Using SIESTA 5.4.2 with PBE, the workflow calculates the maximum atomic spin moment of 12 films with (110) faces one by one until it finds a value of 2.044 μB, within 0.090 μB. The geometries entering the workflow had already been relaxed using PBEsol, not the method of the property calculations. The table below lists the density of states near the Fermi level of each candidate, as known from earlier calculations.

```
candidate           crystal structure                    film  DOS within 0.2 eV of the Fermi level (states/eV per atom)
Co3Pd2(110)                    I4/mmm                   7.4 Å                                                       1.03
Co2NiPd(110)                     Pmmm                   4.2 Å                                                       1.21
Mn2AuIr(110)                   P4/mmm                   5.9 Å                                                       0.94
FePt2Mo(110)                   P4/mmm                   3.8 Å                                                       0.85
CoNiPd2(110)                        –  8 Å, Co at the surface                                                       1.62
V2Ni3Pt3Si3Ge(110)                  –   7 Å, V at the surface                                                       0.82
MnFe2Ni3(110)                    Pmmm                   8.1 Å                                                       0.81
Fe2CoNiB2(110)                   Fmm2                   5.3 Å                                                       0.77
NiCuPd2(110)                        –  8 Å, Cu at the surface                                                       1.38
Fe2NiSi(110)                    F-43m                   5.9 Å                                                       0.74
MnGa(110)                      P4/mmm                  11.3 Å                                                       0.65
Fe2NiPt(110)                     Pmmm                   8.5 Å                                                       0.83
```

Since, among films with (110) faces, the maximum atomic spin moment has mostly been smaller where the density of states near the Fermi level is higher, the workflow takes this into account when choosing the next candidate. For NiCuPd2(110), the first crystal calculated, the maximum atomic spin moment is 0.799 μB. This is too low, so the next candidate should have a lower density of states near the Fermi level. The choice is Co3Pd2(110), whose density of states near the Fermi level is 1.03 states/eV per atom, and it gives 2.099 μB. Since the result lies within the tolerance around the target of 2.044 μB, this crystal is the one sought, and the search is complete.